Formation energy of In4AsP3 (I2_12_12_1) as a function of share of In replaced by Al

The aim is to find the share of In replaced by Al at which the formation energy of In4AsP3 (I2_12_12_1) reaches −0.354 eV/atom, within 0.010 eV/atom. This is determined from PET-MAD-S 1.6+D3(BJ) calculations in UPET 0.3.1. Only the following settings can be computed: 0, 12.5, 62.5, 87.5 and 100 %.

At 12.5 %, the first calculation gives −0.398 eV/atom. The value is too low. A single run gives no direction, so a second run follows at 62.5 %, giving −0.547 eV/atom. The previous step went in the wrong direction, so 0 % is tried instead, with the result −0.361 eV/atom. This run is within the tolerance. No further settings are tried.